The aim is to identify which of 10 films that contain arsenic has an ionisation energy of 4.939 eV, to within 0.040 eV. The ionisation energy is calculated with PBE+D3(BJ) in VASP, one candidate at a time. The crystal structures used in these calculations had previously been relaxed with PBE. Values of the band gap, obtained in earlier calculations, are available for all candidates and are given below.

```
candidate          crystal structure                     film  band gap (eV)
GaAs(110)                zinc blende                   10.2 Å           0.85
Ga2SbAs(11-20)                   R3m                    8.5 Å           0.76
Al4InAs2P3(010)                   Cm                    8.0 Å           1.33
Ga2InBiAs2(11-20)               P3m1                    8.6 Å           0.53
Ga4InAs5(100)                   Imm2                    8.3 Å           1.04
AlIn2SbAs2(11-20)               P3m1                    4.4 Å           1.52
Li3As(110)                     Fm-3m                   19.5 Å           1.18
Al2InAsP2(010)                     –  12 Å, As at the surface           1.03
Al2GaAs3(100)                   Imm2                    4.1 Å           1.82
In5AsP4(100)                    Imm2                    8.5 Å           1.12
```

Among films that contain arsenic, a larger band gap has generally been found to accompany a higher ionisation energy in earlier results. The selection of candidates is guided accordingly.

As the first candidate, Al4InAs2P3(010) is calculated, yielding an ionisation energy of 5.482 eV. This value is too high, so a crystal with a smaller band gap is considered next: GaAs(110), whose band gap is 0.85 eV. It gives 4.917 eV. As this value is within the tolerance of the target, the search is concluded, and this crystal is the one sought.